This search covers 12 crystals of space group I-4m2. The target elastic constant C11 is 454.88 GPa, with a tolerance of 10.00 GPa. One candidate at a time is calculated with MACE-MPA-0, using MACE.

The table below gives the volume per atom for each candidate. These values come from earlier calculations.

```
candidate   volume per atom (Å³)
TaInSi2O8                   11.0
NbAl2Ir                     15.5
Zr2HfSiO8                   12.6
Ga5AsP2N2                   17.4
MnNi2Pd                     12.8
MnMoB2                       9.3
ErCoAgB2                    12.5
LuNbSiGeO8                  11.6
SiGeO4                       9.8
ErNiRuSi2                   15.7
YNbSiGeO8                   12.0
Cd3Te2S                     32.9
```

Earlier results for crystals of space group I-4m2 show a pattern. Those with a larger volume per atom mostly have a lower elastic constant C11. This guides our choice among them. First, MnNi2Pd is calculated. Its elastic constant C11 is 218.33 GPa. This result is too low. A crystal with a smaller volume per atom is tried next. That is MnMoB2, with a volume per atom of 9.3 Å³. It gives 451.80 GPa. The result lies within the tolerance. So this is the crystal sought.